Among 11 crystals that contain oxygen, we look for one whose density lies within 0.200 g/cm³ of 1.897 g/cm³. The calculations use SIESTA 5.4.2 at the PBE+D3 level, one candidate at a time. For all candidates, the mean atomic mass is available in advance:

| candidate | structure | mean atomic mass (u) |
|---|---|---|
| GaInO2 | R3m | 54.1 |
| Al2Ga2SiO8 | C2/m | 26.9 |
| LaClO | P4/nmm | 63.5 |
| LaBO3 | P2_1/m | 39.5 |
| SiO2 | C2 | 20.0 |
| KBiO2 | R-3m | 70.0 |
| Al2GaInSiO8 | Cm | 30.4 |
| P2O5 | Fdd2 | 20.3 |
| ZnSnO3 | R-3 | 46.4 |
| MgZn2SnO4 | P1 | 42.2 |
| Cs5Rb6NaO12 | Pmm2 | 58.0 |

Among crystals that contain oxygen, a higher mean atomic mass has mostly gone with a higher density in earlier results. The search uses this to decide which candidate to try. The search starts with LaClO. Its density comes out at 5.397 g/cm³. The result lies above the target. We therefore move to a lower mean atomic mass and try P2O5 (20.3 u), which gives 2.697 g/cm³. Since the value is too high, SiO2 is tried next because of its lower mean atomic mass of 20.0 u. Its result is 1.954 g/cm³. With this result inside the tolerance, the crystal sought has been found.